The question is which of 14 crystals that contain germanium reaches a net spin moment per atom of 1.181 μB, give or take 0.040 μB. Each candidate gets its own LDA calculation in GPAW.

Here is the volume per atom of each candidate, from earlier calculations:

| candidate | volume per atom (Å³) |
|---|---|
| VRuGe2 (Heusler) | 13.592 |
| Cr2SiGeTe6 (R3) | 25.477 |
| Ga2FeMoGe2 (P-4m2) | 15.181 |
| CeCu2Ge2 (I4/mmm) | 16.466 |
| Co7Ge4 (P-6m2) | 11.504 |
| Zr2Fe3Ge (P6_3/mmc) | 13.745 |
| Ga2FeWGe2 (P-4m2) | 15.280 |
| Fe2CoGe (F-43m) | 10.841 |
| Ga4Fe2WMoGe4 (I-42m) | 15.218 |
| Mn3Ge (Cu3Au type) | 11.268 |
| CrCo2Ge (Heusler) | 11.044 |
| TaMnGe4 (C2/m) | 14.336 |
| MnCoIrGe (F-43m) | 12.404 |
| Mn3Pd3SiGe2 (P-62m) | 13.658 |

Earlier results for crystals that contain germanium show that those with a larger volume per atom mostly have a smaller net spin moment per atom. We can use that to guide the choice.

The first candidate is TaMnGe4, which gives 0.140 μB. Too low. Next is Fe2CoGe, whose volume per atom is smaller at 10.841 Å³, and it gives 1.188 μB. So this is the crystal we were looking for.